### A search among crystals that contain yttrium for a prescribed volume per atom

The question addressed here is which of 9 crystals that contain yttrium has a volume per atom of 13.025 Å³, within 0.300 Å³. The volume per atom is calculated with PET-OMat-S in UPET 0.3.1, one candidate at a time.

The table below lists the candidates together with their mean atomic masses, which are already known.

\begin{tabular}{lrr}
\hline
candidate & structure & mean atomic mass (u) \\
\hline
YSc2AlN4 & I-4m2 & 32.7 \\
Y2MnFeO6 & P-6m2 & 38.5 \\
ErYCu2 & Heusler & 95.8 \\
Y2GaN3 & I4/mmm & 48.3 \\
Y2AlSi2 & Immm & 52.2 \\
LuYSi2O7 & C2 & 39.3 \\
YScTa2O8 & P2 & 52.0 \\
Y4BiSbS3 & P-6m2 & 86.9 \\
Y2AlBiO6 & Fm-3m & 51.0 \\
\hline
\end{tabular}

Within crystals that contain yttrium, earlier results show a larger volume per atom mostly accompanying a higher mean atomic mass, which guides the selection. For ErYCu2, the first candidate, the calculated volume per atom is 20.510 Å³. Since the value is too high, a candidate with a lower mean atomic mass follows, namely Y2AlSi2 with 52.2 u. The calculation gives 20.445 Å³. This is too high, so a crystal with a lower mean atomic mass is taken next: YSc2AlN4, whose mean atomic mass is 32.7 u. It gives 11.821 Å³. A straight line through the last two results puts the target at a mean atomic mass of about 35.4 u. Y2MnFeO6 comes nearest among those left, at 38.5 u. It gives 12.915 Å³. This identifies the crystal sought, after four runs.